A crystal among crystals that contain copper with the target density of states near the Fermi level

I went looking among 12 crystals that contain copper for one with a density of states near the Fermi level of 0.37 states/eV per atom (tolerance 0.02 states/eV per atom), running Elk with WC on one candidate after another. I should mention that the geometries were relaxed beforehand with PBEsol.

Here are the candidates with their mean atomic mass, which I had beforehand:

\begin{tabular}{lr}
\hline
candidate & mean atomic mass (u) \\
\hline
Cu2Pt (antifluorite) & 107.39 \\
Al3Cu (P4/mmm) & 36.12 \\
CoCuMo6 (Pm-3) & 87.27 \\
AlCuAu (half-Heusler) & 95.83 \\
AlCuAg (P3m1) & 66.13 \\
Ta2CuRu (I4/mmm) & 131.63 \\
CuMo3 (Cu3Au type) & 87.85 \\
Ta2CoCuSn2 (P3m1) & 120.30 \\
AlCuAg (half-Heusler) & 66.13 \\
GaCuSn (I4mm) & 83.99 \\
AlCu (CsCl type) & 45.26 \\
CoCuSi4 (R-3m) & 39.14 \\
\hline
\end{tabular}

For crystals that contain copper, previous results suggest that a higher mean atomic mass tends to mean a higher density of states near the Fermi level, and I picked candidates accordingly.

The first candidate was Ta2CuRu. Its density of states near the Fermi level is 0.71 states/eV per atom.

That was too high. I tried AlCuAu next, with a mean atomic mass of 95.83 u, which is lower, and found 0.36 states/eV per atom.

That makes this the crystal I was after, matching 0.37 states/eV per atom closely enough.